We determine the share of Hf replaced by Al for which the mean nearest-neighbour distance of Hf5NbC6 (C2/m) comes to 2.198 Å, within 0.008 Å, by a sequence of calculations with MACE-MPA-0 in MACE. At settings other than 0, 20, 60, 80 and 100 %, no runs could be done.

The first run, at 80 %, gives 2.161 Å. This value is too low. Since a single run does not indicate in which direction to proceed, a second run is made at 60 %. It gives 2.201 Å. With this value the tolerance is met, and the search is complete. Interpolation between the runs places a value of exactly 2.198 Å at about 61.5 %.